# The volume per atom of Al5Co2 (P6_3/mmc) as a function of biaxial strain in the (0001) plane

We seek the biaxial strain in the (0001) plane that brings the volume per atom of Al5Co2 (P6_3/mmc) to 14.279 Å³. The tolerance is 0.020 Å³. Calculations use MEAM in LAMMPS. Calculations are available only at 0, +0.8, +1.6 and +2.4 %.

A first run at 0 % yields 14.159 Å³. The value so far is too low. Since stretching a crystal usually gives it more volume, the next run uses +1.6 %. It gives 14.399 Å³. A straight line through the last two runs reaches the target at about +0.80 %. The nearest available setting is +0.8 %. It gives 14.277 Å³. The result lies within the tolerance. The search ends after three runs.